Search of crystals of space group I-4m2 for a given maximum zone-centre phonon frequency without LO shift

Which of 13 crystals of space group I-4m2 has a maximum zone-centre phonon frequency without LO shift of 646 cm⁻¹, within 20 cm⁻¹? Candidates are calculated one by one with PET-OMat-S+D3(BJ) in UPET 0.3.1. For each candidate, volume per atom is already known from earlier calculations:

```
candidate  volume per atom (Å³)
YSc2AlN4                 11.524
Hg5TeSe4                 30.626
ZnHg2Se3                 27.070
ZnHg2S3                  23.578
Zn3TeSe2                 24.468
YSc2GaN4                 11.816
ZrHfSe4                  25.240
Al2GaP2N                 16.248
LaAlS3                   25.462
MgCd4TeS4                26.255
LaAlTe3                  36.252
AlIn4As5                 27.294
Al2GaSbP2                22.926
```

For crystals of space group I-4m2, a larger volume per atom has mostly gone with a lower maximum zone-centre phonon frequency without LO shift in earlier results. That trend steers the selection. Run 1, LaAlS3: 411 cm⁻¹. The result is below target, so Al2GaP2N, with a smaller volume per atom of 16.248 Å³, is next. It gives 513 cm⁻¹. This lies below the target. A crystal with a smaller volume per atom is tried next: YSc2AlN4, at 11.524 Å³. The result is 633 cm⁻¹. That matches the target of 646 cm⁻¹, so this crystal is the answer. Search closed after three runs.